This part of the data set looks for a crystal among 11 crystals of space group P3m1 that contain oxygen whose mean nearest-neighbour distance is 1.8233 Å, to within 0.0200 Å. Candidates are calculated one after the other with PBEsol in GPAW.

The following table lists the candidates together with their mean atomic masses, which were available beforehand.

| candidate | mean atomic mass (u) |
|---|---|
| VPbCO | 72 |
| InAgSO | 68 |
| NaYSO | 40 |
| Zr2TiPb3O9 | 66 |
| BaSnCO | 71 |
| La2LuY3O9 | 58 |
| Zn4SiGeO8 | 35 |
| LiAlO2 | 16 |
| Ti3GeO8 | 29 |
| HfTi3O8 | 38 |
| ZnCuO2 | 40 |

The choice of candidates followed a trend seen in earlier results for crystals of space group P3m1 that contain oxygen, where a higher mean atomic mass mostly comes with a larger mean nearest-neighbour distance. The first candidate is La2LuY3O9, which gives 2.3003 Å. Since the value lies above the target, the search moves to a lower mean atomic mass and takes LiAlO2 (16 u), which yields 1.7825 Å. Since the value lies below the target, the search moves to a higher mean atomic mass and takes Zn4SiGeO8 (35 u), which yields 1.8218 Å. The search ends with Zn4SiGeO8, whose value of 1.8218 Å meets the target after three runs in total.